This search goes through 9 crystals that contain oxygen until one reaches a volume per atom of 18.468 Å³ within 0.090 Å³. Calculations use PBE in VASP, one candidate at a time. The candidates and their known mean atomic masses are listed here.

```
candidate   structure  mean atomic mass (u)
Zn3CuO4            Pm                  40.5
CaYCuAgO5        P4mm                  42.3
BaHfMoO6        F-43m                  56.4
Ba2LaNbO6        Amm2                  60.2
Al2Cd3SnO8         Cm                  45.6
ZnGeO2          P-4m2                  42.5
CdCO3            Pnma                  34.5
HfSi2SnO8        Cmmm                  40.1
CdCo2O3            Cm                  46.4
```

Previous results for crystals that contain oxygen show mean atomic mass and volume per atom rising together in most cases, with a higher mean atomic mass usually paired with a larger volume per atom. This guides the selection.

First, Zn3CuO4 is calculated, giving a volume per atom of 12.286 Å³. Since the value is too low, we choose Ba2LaNbO6, whose mean atomic mass is higher at 60.2 u. The result is 18.430 Å³. This is the crystal the search was looking for.